## Screening crystals that contain nickel for a chosen value of the density

The task is to find, among 12 crystals that contain nickel, a crystal whose density is 7.5 g/cm³ to within 0.2 g/cm³. Candidates are computed one by one with PET-OMAD-S in UPET 0.3.1.

The table below gives the known mean atomic mass of each candidate.

| candidate | mean atomic mass (u) |
|---|---|
| CoNiSi4 (P4/mmm) | 38.3 |
| LuNi2Sn (Heusler) | 102.8 |
| HfNiGe2 (Pmn2_1) | 95.6 |
| ZrGaNi2 (Heusler) | 69.6 |
| Al3NiRhRu (P4mm) | 57.3 |
| NiPt2Ge2 (Amm2) | 118.8 |
| Cs2NiF6 (Fm-3m) | 48.7 |
| InNi (P6/mmm) | 86.8 |
| Al4NiPt3 (R3) | 94.0 |
| Al3NiRu2 (P-3m1) | 57.0 |
| CdNi3C (Pm-3m) | 60.1 |
| CoNi2PtSi4 (Pm) | 60.5 |

In earlier results for crystals that contain nickel, candidates with a higher mean atomic mass have mostly had a higher density, which points the search in a useful direction. The search begins with Al4NiPt3, which gives 11.2 g/cm³. To bring the value down, we pick Al3NiRhRu, whose mean atomic mass of 57.3 u is lower. This yields 7.5 g/cm³. So this crystal is the answer, matching 7.5 g/cm³ closely enough.